Calculations with PET-OMat-S in UPET are used to locate the strain along [11-20] under uniaxial stress at which the volume per atom of Zn2Cd3S5 (R3m) reaches 23.62 Å³ to within 0.02 Å³. Runs are limited to -2, -1, 0, +1 and +2 %, and no intermediate settings are available.

Starting at 0 %, we obtain 23.70 Å³. Physically, stretching a crystal usually gives it more volume. As the value so far is too high, the next run was made with -1 %, which yields 23.61 Å³. The target value is thus reached within the tolerance, and the search ends at this point. Between the runs, the value 23.62 Å³ itself would correspond to roughly -0.89 %.